**Which share of S replaced by Te gives WMo3Se3S5 (Pm) the required volume per atom**

The task is to find the share of S replaced by Te at which the volume per atom of WMo3Se3S5 (Pm) reaches 24.1 Å³, within 0.2 Å³. r2SCAN+rVV10 calculations in VASP provide the answer. The setup permits calculations at 0, 20, 60, 80 and 100 % and at no other settings.

Starting at 80 %, the result is 23.3 Å³. With the value too low and only one run done, we test 20 % to find the direction. It returns 20.1 Å³.

A linear estimate from the last two results points to roughly 95 %, so the next run goes to 100 %, the closest available setting, and returns 24.1 Å³. That meets the target of 24.1 Å³ within the tolerance, and the search stops.